Here is how I searched the 12 crystals that contain sodium for one with a density of 2.5 g/cm³, to within 0.2 g/cm³. Each density was calculated separately with r2SCAN in the unnamed plane-wave code.

I started from the known mean atomic mass of each candidate, listed in the table below.

| candidate | mean atomic mass (u) |
|---|---|
| Na2O (antifluorite) | 20.7 |
| Na2Te (P6_3/mmc) | 57.9 |
| BaNaTa2O6 (P4/mmm) | 61.8 |
| NaLiS2 (P3m1) | 23.5 |
| NaInS2 (Pna2_1) | 50.5 |
| CsNaTe (P4/nmm) | 94.5 |
| NaBiO3 (R-3) | 56.0 |
| BaNaZr2O6 (P4/mmm) | 43.9 |
| Na2La2Ti3O10 (I4/mmm) | 36.9 |
| Na2GaCoO4 (C2/m) | 29.8 |
| Na3CrF6 (P-31c) | 23.5 |
| Na2BeSnS4 (I-4) | 37.7 |

In earlier results for crystals that contain sodium, the ones with a higher mean atomic mass mostly have a higher density too, so I picked candidates with that in mind. For Na2La2Ti3O10, the first one I calculated, the result was 4.9 g/cm³. Since the result was above the target, I moved to Na2O, with a lower mean atomic mass of 20.7 u, and got 2.5 g/cm³. That matches 2.5 g/cm³, so this crystal is the one the search was after.